Tuning the mean nearest-neighbour distance of Rb2ClF (Pma2) by share of Rb replaced by K

At which share of Rb replaced by K does the mean nearest-neighbour distance of Rb2ClF (Pma2) come to 2.8387 Å, within 0.0060 Å? Calculations with PET-MAD-S 1.6 in UPET answer this. Runs are available only at the following settings: 0, 25, 75 and 100 %.

A first run at 100 % yields 2.7090 Å. The search started at one end of the range of settings. That first value was too low, so the search has to head the other way. Trying 25 % gives 2.7884 Å. Going the same way a bit further, the run at 0 % gives 2.8374 Å. The result lies within the tolerance, and the search is finished.